The aim here is to find the pressure at which the band gap of MgZnO2 (P3m1) reaches 2.427 eV, within 0.009 eV. Calculations with r2SCAN in Quantum ESPRESSO provide the answer. The geometry of each crystal came from an earlier relaxation with PBEsol, a method other than the one used for the values here. Runs are available at 0, 2.5, 5 and 10 GPa and at no other settings.

A first calculation at 0 GPa yields 2.326 eV. The search began at the edge of the range, where the result turned out too low. That narrowed the options to settings on one side only, and the following run, with 2.5 GPa, gives 2.376 eV. On a linear estimate, the target lies at about 5.1 GPa. The nearest setting that can be used is 5 GPa, and it gives 2.423 eV. This is within the tolerance of the target value, so no further runs are needed.